Shear strain between [010] and [100] as a control on the band gap of Ga3As2P (Imm2)

We search for the shear strain between [010] and [100] that brings the band gap of Ga3As2P (Imm2) to 0.957 eV, with a tolerance of 0.004 eV. Each run uses PBEsol in SIESTA 5.4.2. The calculations can be set up for the following settings and no others: 0, +1.12, +2.25 and +3.38 %.

At 0 %, the first calculation yields 1.010 eV. The first result, taken at an end of the range, was too high. This leaves only one direction open. Running with +2.25 % gives 0.959 eV. This falls within the tolerance. The search is complete after two runs.